## Young's modulus screening of crystals of space group P1

The task is to find which of 15 crystals of space group P1 has a Young's modulus of 427.7 GPa, within 6.0 GPa. We calculate the Young's modulus one candidate at a time with PET-OMAD-S in UPET 0.3.1.

For each candidate, the volume per atom is known from earlier calculations and appears in the following table.

| candidate | volume per atom (Å³) |
|---|---|
| Si22GeSn | 20.617 |
| Pd4Te3Se4S | 20.796 |
| Nb8As7P | 16.999 |
| Zn4Cd6TeSe3S6 | 24.099 |
| Ta2NbW3C5 | 11.195 |
| ScAlGaBP4 | 18.742 |
| CuAg3Ge2S6 | 20.581 |
| AlGaIn2S6 | 23.772 |
| Si5Ge7P16 | 19.984 |
| Mg2WMoH4O10 | 11.813 |
| Te5Se | 30.170 |
| Ga4In2SbAs3P2 | 24.410 |
| In4B2As5P | 22.030 |
| ZnHg2SeS2 | 24.111 |
| ZnCd3HgTe5 | 32.962 |

Earlier results show a trend within crystals of space group P1. A larger volume per atom mostly comes with a lower Young's modulus, which points to the next candidate.

First, Nb8As7P yields 199.6 GPa. The value undershoots, so we select Ta2NbW3C5, whose volume per atom of 11.195 Å³ is smaller. This gives 430.8 GPa. That result matches the target within the tolerance, and this crystal is the one the search looks for.